The task: find the pressure at which CaTe (rock salt) has a lattice parameter a of 6.15 Å, give or take 0.01 Å. Each trial is an LDA calculation run in CP2K. The available settings are limited to 0, 2, 4, 6 and 8 GPa.

We start at 0 GPa. The result is 6.23 Å. The current value is too high, and pressure usually shortens the lattice parameters. Both together point to 2 GPa as the next setting. Running it gives 6.14 Å.

The result falls within the tolerance, so the search is finished after two runs. An interpolation between the runs shows that exactly 6.15 Å would come at about 1.78 GPa.